The aim is to find the thickness of a film with (001) faces that brings the band gap of CsGaS2 (C2/c) to 3.676 eV within 0.001 eV, using HSE06@PBE calculations performed in GPAW. The crystal structures had been relaxed beforehand with PBE. The available runs are restricted to the settings 8.3, 11, 13.8 and 16.6 Å.

A first calculation at 8.3 Å gives 3.609 eV. Because the initial run was made at the extreme setting and its value was too low, the search could continue in one direction only. At 13.8 Å the value is 3.679 eV.

Since the results at 8.3 Å and 13.8 Å bracket the target, 11 Å, which lies between them, is chosen next. It yields 3.676 eV. With this result the target of 3.676 eV is met within the tolerance, and the search ends.